# Choosing the biaxial strain in the (001) plane that gives VPtTe4 (P2/m) a target density of states near the Fermi level

Let us find the biaxial strain in the (001) plane at which VPtTe4 (P2/m) reaches a density of states near the Fermi level of 0.55 states/eV per atom, to within 0.01 states/eV per atom. We try settings one at a time, calculating each with VASP at the PBE+D3(BJ) level. The available settings are limited to -2, -1, 0, +1 and +2 %.

At 0 %, the first calculation gives 0.58 states/eV per atom.

The value is above the target, but a single run does not show the direction. A second run at -2 % gives 0.53 states/eV per atom.

Using a linear estimate through the last two points gives about -1.2 %. The nearest setting is -1 %, and there the value is 0.55 states/eV per atom.

The result falls within the tolerance, so the search is finished after three runs.